## Picking one of the crystals that contain gallium by its band gap

We search 12 crystals that contain gallium for one with a band gap of 0.87 eV, give or take 0.04 eV, running vdW-DF in SIESTA for one candidate at a time. The structures come from an earlier relaxation with PBE+D3(BJ), a different method from the one used here.

For guidance we list the known mean atomic mass of each candidate:

| candidate | mean atomic mass (u) |
|---|---|
| GaSe (R3m) | 74 |
| GaInTe2 (P-6m2) | 110 |
| Ga3InTe2Se2 (P3m1) | 92 |
| Ga4PN3 (P-6m2) | 44 |
| GaInS2 (R3m) | 62 |
| Ga3InSe3S (P3m1) | 74 |
| Ga8Se7S (Cm) | 71 |
| Ga4Se3S (P3m1) | 68 |
| Ga2In2Se3S (P3m1) | 80 |
| GaHgTe2 (P-6m2) | 131 |
| GaTlTe2 (P-6m2) | 132 |
| Ga2SeS (P-3m1) | 63 |

Within crystals that contain gallium, earlier results show that a higher mean atomic mass mostly means a smaller band gap. The search relies on this rule for these crystals only.

The calculation for GaTlTe2, our first pick, gives 0.00 eV. Too low. We pick GaSe with a lower mean atomic mass of 74 u and obtain 0.87 eV. This crystal is the one the search looks for, so it stops here.